Using r2SCAN in the unnamed code, we calculate the ionisation energy of 9 single layers one at a time until one reaches 5.9 eV, within 0.1 eV. Structural relaxation had been carried out beforehand with r2SCAN+D3(BJ), and these structures were used without change. For each candidate, the table below lists the band gap obtained in earlier calculations.

```
candidate,band gap (eV)
InTe,1.953
ZrHfTeS3,0.171
HfTiSe4,0.185
Sn3TeSe8,0.578
Nb3ReSe8,0.205
ZrHf2Te2S4,0.828
Zr3Hf2S10,1.538
WS2,1.968
ScSiSe3,1.627
```

Earlier results give a useful pointer here: among single layers, those with a larger band gap tend, in most cases, to have a higher ionisation energy as well.

1. For ScSiSe3, the first candidate, the calculated ionisation energy is 6.5 eV.
2. Being above the target, this result leads us to Sn3TeSe8, which has a smaller band gap of 0.578 eV. The calculation returns 5.7 eV.
3. From a linear estimate based on the last two results, the target should lie at a band gap near 0.840 eV. The nearest remaining candidate, ZrHf2Te2S4 at 0.828 eV, gives 5.9 eV.

Since this result falls within the tolerance, this is the crystal that was sought, found after three runs.